A search through crystals of space group I-42d for a given band gap

Among 9 crystals of space group I-42d, the search looks for one whose band gap comes to 2.212 eV, give or take 0.070 eV, calculating candidates one by one with LDA in FLEUR. These calculations started from structures already relaxed with r2SCAN.

The table below lists the mean atomic mass of each candidate, which is already known.

```
candidate,mean atomic mass (u)
AuBS2,68.0
MgGeAs2,61.7
MgSnAs2,73.2
GaAlP2,39.7
LiAlS2,24.5
AlCuS2,38.7
MgSiAs2,50.6
MgSiP2,28.6
ZnSiAs2,60.8
```

Among crystals of space group I-42d, the mean atomic mass and the band gap tend to move in opposite directions in earlier results, so a higher mean atomic mass points to a smaller band gap. This helps decide where to look.

The search starts with ZnSiAs2, which gives 0.956 eV.

Being too low, the result points towards a lower mean atomic mass, so MgSiP2 is tried next. Its mean atomic mass is 28.6 u, and it yields 1.214 eV.

The value lies below the target. A lower mean atomic mass is needed, and LiAlS2, with 24.5 u, gives 3.361 eV.

The search closes here with nothing found. The results so far, read together with the rule that guided each choice, place the wanted mean atomic mass between 24.5 u and 28.6 u. No candidate left to try lies in that range, and the closest any result came was MgSiP2's 1.214 eV.